**Setting the lattice parameter a of Al2PN (P3m1) by varying the pressure**

Using VASP with PBE+D3, runs at several settings were made to find the pressure at which the lattice parameter a of Al2PN (P3m1) is 3.374 Å, within 0.007 Å. Only the settings 0, 5, 10 and 15 GPa were available for the runs.

A first run was made at 0 GPa and gave 3.464 Å. Physics gives a clear hint here: pressure usually shortens the lattice parameters. With the value too high, the next setting to try was 5 GPa, and it produced 3.413 Å. Drawing a straight line through the last two results, the target would be reached at about 8.8 GPa. The closest setting available is 10 GPa, and it gives 3.370 Å. That is within the tolerance, so this run concluded the search.